To identify which of 15 crystals that contain titanium reaches a mean nearest-neighbour distance of 2.1591 Å, within 0.0300 Å, the candidates are calculated in turn with RPBE in GPAW.

The table below gives the mean atomic mass, which is known beforehand for each candidate.

| candidate | structure | mean atomic mass (u) |
|---|---|---|
| SrTiO3 | cubic perovskite | 36.70 |
| TiSiC2 | P3m1 | 24.99 |
| MgTiO3 | cubic perovskite | 24.03 |
| Ti4GaBiC2 | P-6m2 | 61.77 |
| TiGeO4 | Cmmm | 30.75 |
| TiO2 | P4_2/nmc | 26.62 |
| HfTiN2 | P4/mmm | 63.59 |
| TiO2 | Pa-3 | 26.62 |
| TiAlAgRu | I-4m2 | 70.95 |
| BaTiO3 | cubic perovskite | 46.64 |
| CaTiO3 | cubic perovskite | 27.19 |
| TiGeO3 | cubic perovskite | 33.70 |
| TiVC2 | P4/mmm | 30.71 |
| TiInAs2 | P3m1 | 78.13 |
| TiTa2C3 | I4/mmm | 74.30 |

For crystals that contain titanium, a higher mean atomic mass has mostly been found together with a larger mean nearest-neighbour distance. The next candidate is chosen on this basis.

As the first candidate, Ti4GaBiC2 is calculated, and its mean nearest-neighbour distance comes out as 2.3589 Å.

As the value is too high, BaTiO3 is calculated next, its mean atomic mass being lower at 46.64 u. The result is 2.2008 Å.

The last two results, joined by a straight line, suggest a mean atomic mass of about 42.65 u. Among those left, SrTiO3 (36.70 u) is closest, and it gives 2.1538 Å.

The target value of 2.1591 Å is reached with this crystal, after three runs in total.